For Hf2GeSnO8 (Immm), we search for the strain along [100] under uniaxial stress that gives a band gap of 1.654 eV, within 0.010 eV. Each run uses LDA in GPAW. We take the structures from an earlier relaxation with PBEsol. We can run the calculations only at -2.4, -1.2, 0, +1.2 and +2.4 %.

The first run, at 0 %, gives 1.717 eV. The value is too high. With only one run we cannot tell the direction, so a second run at +1.2 % follows and gives 1.659 eV. That is close enough to the target of 1.654 eV, and the search ends.